The task was to determine the biaxial strain in the (0001) plane that brings the density of V2WMoS8 (P-6m2) to 5.311 g/cm³ within 0.010 g/cm³. I used PBE+D3(BJ) in VASP for this. The calculations can only be carried out at -3, -2, -1 and 0 %, so the answer is limited to these settings.

The first run, at 0 %, gave 5.229 g/cm³.

It is known that stretching a crystal usually lowers its density. As the value was too low, the next run used -1 %, and the result was 5.316 g/cm³. As this is within the tolerance, no further runs were needed. The search took two runs in total.